Among 13 crystals of space group Pmm2, one with a minimum direct gap of 3.898 eV (tolerance 0.100 eV) is sought. Candidates are calculated one by one using PBE in VASP. Earlier calculations give the following values of formation energy for the candidates.

```
candidate	formation energy (eV/atom)
Ga3AlAs4	-0.38
TaAlPb2O6	-2.21
Sr2ZrHfO6	-3.33
Al2In2SbAs2P	-0.29
KTi2BiO6	-2.48
ScTaSn2O6	-2.32
ZrHfPb2S6	-1.02
SrZrTiPbO6	-2.82
AuSn2AsO6	-0.94
ZrHf3Se8	-1.04
KHf2BiO6	-2.70
Ba2SrTi3O9	-3.12
ZrHf2SiO8	-2.98
```

For crystals of space group Pmm2, earlier results link a higher formation energy to a mostly smaller minimum direct gap. The next candidate is chosen on that basis. Starting with TaAlPb2O6, the calculated minimum direct gap is 1.593 eV. The value falls short of the target. Next is Sr2ZrHfO6, which has a lower formation energy (-3.33 eV/atom). Result: 3.837 eV. The value agrees with 3.898 eV within tolerance, which identifies this crystal as the one being searched for.